The Fermi velocity of PdSb (NiAs type) as a function of biaxial strain in the (0001) plane

Using PBE+rVV10L in VASP, we looked for the biaxial strain in the (0001) plane at which the Fermi velocity of PdSb (NiAs type) comes to 8.03 ×10⁵ m/s, allowing a deviation of 0.08 ×10⁵ m/s. The available runs are restricted to 0, +1, +2 and +3 %, and intermediate settings were not computed.

At 0 %, the starting point, the result is 8.21 ×10⁵ m/s. With the first run at an extreme setting giving too high a value, there was only one way to go, and +1 % was run next, giving 7.82 ×10⁵ m/s. Between the neighbouring settings 0 % and +1 % the result crosses the target of 8.03 ×10⁵ m/s, but neither lies within the tolerance, so no available setting fits. Of the two, 0 % comes closest with 8.21 ×10⁵ m/s, and a linear estimate puts the target at about +0.5 %.